Finding a crystal with a set density among crystals of space group Pm-3n

The target is a density of 5.6 g/cm³, within 0.2 g/cm³. The candidates are 10 crystals of space group Pm-3n. Each run uses rVV10 in VASP on one candidate.

The following table gives the mean atomic mass of each candidate, known beforehand.

| candidate | mean atomic mass (u) |
|---|---|
| V3Ge | 56 |
| Ti3Ag | 63 |
| V3Si | 45 |
| V3Ir | 86 |
| Cr3Pt | 88 |
| Ti3Au | 85 |
| Ti3Cu | 52 |
| V3Ga | 56 |
| Ti3Hg | 86 |
| V3Pb | 90 |

The choice of candidates is guided by earlier results. For crystals of space group Pm-3n, those with a higher mean atomic mass mostly have a higher density.

The search starts with V3Pb. The result is 9.3 g/cm³.

The target is lower than this. A lower mean atomic mass is needed. V3Ge, with 56 u, yields 6.8 g/cm³.

The value is above the target. The next candidate should have a lower mean atomic mass. V3Si has 45 u, and it gives 5.7 g/cm³.

This is within the tolerance. This crystal is the one sought.